I sought the thickness of a film with (001) faces at which the work function of Ti (fcc) reaches 4.074 eV within 0.005 eV, using PBEsol calculations in VASP. Calculations can be carried out only at the following settings: 6.1, 10.1, 14.2 and 18.3 Å.

I started the search at 18.3 Å, which gave 4.165 eV. Starting from an extreme setting gave a value that was too high. With every remaining setting on one side, 14.2 Å was tried next, and the result was 4.163 eV. This step went the right way but fell short, so the next run used 6.1 Å. It gave 4.074 eV. With this value inside the tolerance, I stopped the search after three runs in total.